Finding a match for a given band gap in films with (110) faces

There are 11 films with (110) faces. We need one with a band gap of 1.660 eV within 0.070 eV. Each candidate is run separately with PBEsol in Quantum ESPRESSO 7.5.

The candidates and their mean nearest-neighbour distance, as found in earlier calculations, are as follows.

```
candidate,crystal structure,film,mean nearest-neighbour distance (Å)
Cu5Br2Cl3(110),–,"9 Å, Br at the surface",2.28
RuGe(110),CsCl type,8.5 Å,2.54
GaP(110),zinc blende,15.4 Å,2.34
GaN(110),zinc blende,6.4 Å,1.89
RuMoSi(110),half-Heusler,4.1 Å,2.37
YIr(110),CsCl type,19.1 Å,2.89
FeCo2Ni(110),P4/mmm,3.5 Å,2.34
Na2ZnGeO4(110),C222_1,10.9 Å,1.90
In2PN(110),–,"8 Å, N at the surface",2.25
Fe2CoNi(110),P4/mmm,6.1 Å,2.38
Sc2AlGaN4(110),P4/mmm,8.7 Å,2.07
```

Guide for the choice: among films with (110) faces, a larger mean nearest-neighbour distance has mostly come with a smaller band gap in earlier results.

We start with GaP(110). Result: 0.997 eV. Too low, so we look for a smaller mean nearest-neighbour distance. In2PN(110) has 2.25 Å. It gives 0.214 eV. For In2PN(110) the result moved away from the target. The mean nearest-neighbour distance is a rough guide only. We continue. Since the value is too low, GaN(110) follows. Its mean nearest-neighbour distance of 1.89 Å is smaller. The calculation gives 1.663 eV. That matches the target of 1.660 eV. This is the crystal sought.